We want to find the biaxial strain in the (100) plane at which Ti4Al3Mo (Cm) has a mean nearest-neighbour distance of 2.696 Å, allowing 0.002 Å either way. Each run is a calculation with PBEsol in VASP 6.6.1. Runs are available at -3, -2, -1 and 0 % and at no other settings.

Starting at 0 %, the calculation returns 2.700 Å. A value that is too high can be corrected with some basic physics: stretching a crystal usually moves its atoms apart. So we move to −1 %. This gives 2.691 Å. None of the available settings gives a result within the tolerance. The target of 2.696 Å falls between the results for −1 % and 0 %, which are neighbours. The closest is 0 %, with 2.700 Å. Linear interpolation between the two results suggests the target would be met at about −0.4 %.